### Candidates from crystals that contain oxygen for a given shear modulus

Goal: among 10 crystals that contain oxygen, find one with a shear modulus of 53.31 GPa (tolerance 3.00 GPa). Each candidate is calculated separately in SIESTA 5.4.2 at the BLYP level.

The table below gives the mean nearest-neighbour distance of the candidates as found in earlier calculations.

| candidate | structure | mean nearest-neighbour distance (Å) |
|---|---|---|
| TiSiO4 | F-43m | 1.679 |
| KTaO3 | cubic perovskite | 2.196 |
| ScGa2BiO6 | R3 | 2.039 |
| BaTiO3 | cubic perovskite | 2.206 |
| CaTiO3 | cubic perovskite | 2.122 |
| AuHO | Fddd | 1.913 |
| NaTaO3 | cubic perovskite | 2.168 |
| SrTiO3 | cubic perovskite | 2.154 |
| InHO | Fddd | 2.082 |
| LaGa2BiO6 | R3 | 2.097 |

Guide for the choice: in earlier results for crystals that contain oxygen, mean nearest-neighbour distance and shear modulus mostly rise together. Starting with NaTaO3, the shear modulus comes out at 110.02 GPa. The result is above target. Next comes AuHO, whose mean nearest-neighbour distance is smaller at 1.913 Å, and it gives 33.08 GPa. A straight line through the last two results puts the target at a mean nearest-neighbour distance of about 1.980 Å. Nearest among those left is ScGa2BiO6 (2.039 Å), which gives 45.53 GPa. By a straight-line estimate the target lies at a mean nearest-neighbour distance of about 2.118 Å. Next is CaTiO3 (2.122 Å), the closest left: 102.09 GPa. On a linear estimate, the required mean nearest-neighbour distance is about 2.050 Å. The nearest remaining crystal, InHO with 2.082 Å, gives 51.69 GPa. It meets the target of 53.31 GPa. This is the crystal sought.